The aim is to find the share of P replaced by As at which the band gap of InP (zinc blende) reaches 1.97 eV, within 0.06 eV. This is determined by calculations with PBE0 in PySCF. All calculations were performed on structures that had been relaxed beforehand with PBEsol. Runs can be carried out at 0, 25, 50, 75 and 100 % only.

At 100 %, the starting point, the calculation returns 0.84 eV. With the first run placed at the limit of the range and its value below the target, the choice of direction is fixed. The workflow proceeds to 75 %, for which the result is 1.11 eV. The direction of the last step was correct, though the target was not yet reached. A run at 50 %, further along, yields 1.38 eV. Moving in the same direction as before, the next run is made at 25 %. It gives 1.69 eV. On a linear estimate from the last two runs, the target lies near 2 %. The closest setting available is 0 %, and the result there is 2.00 eV. This result is within the tolerance, and the search ends after five runs.